# Screening crystals that contain oxygen for a target effective hole mass

Target: an effective hole mass of 1.34 mₑ, within 0.10 mₑ, among 13 crystals that contain oxygen. Each candidate is calculated with TPSS in VASP 6.6.1, one after the other. Before these calculations, all structures had been relaxed with PBEsol. The following table lists the band gap for each candidate, taken from earlier calculations.

```
candidate             band gap (eV)
Li2TaNbO6 (R-3)                 3.0
Al3InO6 (R3)                    3.8
Sc2AlInO6 (P-6m2)               2.6
Si2GeSnO8 (Pm)                  2.5
Zn3CdO4 (Amm2)                  0.4
SnTeO4 (Cmmm)                   0.6
K3Mo2BrO7 (P6_3/mmc)            3.3
MgMoO4 (I4_1/amd)               3.8
Li2TaSbO6 (R3)                  3.3
MgSnO2 (P2_1/m)                 1.8
Zn3CdO4 (P-43m)                 0.3
Ti3SnO8 (R-3)                   1.8
LaBi3O8 (Cm)                    0.9
```

Among crystals that contain oxygen, a larger band gap mostly goes with a larger effective hole mass, according to earlier results. This guides the choice of candidates. For MgMoO4, the first candidate, the result is 3.78 mₑ. The result is too high, so the next candidate has a smaller band gap: MgSnO2, with 1.8 eV. It gives 1.17 mₑ. The result is too low, so the next candidate has a larger band gap: Sc2AlInO6, with 2.6 eV. It gives 1.29 mₑ. That is within the tolerance, which ends the search with this crystal.